Target: a formation energy of -0.974 eV/atom, within 0.040 eV/atom. Candidates: 10 crystals of space group Amm2 that contain nitrogen. Method: LDA in VASP, one crystal per run. From earlier calculations, the mean nearest-neighbour distance of each candidate is already known:

| candidate | mean nearest-neighbour distance (Å) |
|---|---|
| In4Sb3N | 2.470 |
| In4P3N | 2.341 |
| Ta2WCN2 | 2.047 |
| Ta2VCN2 | 1.985 |
| Ta2MoCN2 | 2.043 |
| Al4P3N | 2.132 |
| Ga4P3N | 2.146 |
| In4As3N | 2.383 |
| SnH5CI3N2 | 1.678 |
| Ta2NbCN2 | 2.080 |

We rely on a trend seen earlier for crystals of space group Amm2 that contain nitrogen: where the mean nearest-neighbour distance is larger, the formation energy is mostly higher as well. This helps decide which candidate comes next.

First up is In4Sb3N, with a calculated formation energy of 0.110 eV/atom.

To bring the value down toward the target, we try a smaller mean nearest-neighbour distance. Ta2VCN2, at 1.985 Å, gives -1.091 eV/atom.

A straight line through the last two results suggests a mean nearest-neighbour distance near 2.032 Å. Ta2MoCN2, at 2.043 Å, is the nearest remaining candidate and yields -1.009 eV/atom.

This crystal meets the target of -0.974 eV/atom within the tolerance, so it is the one we were looking for, found after three runs.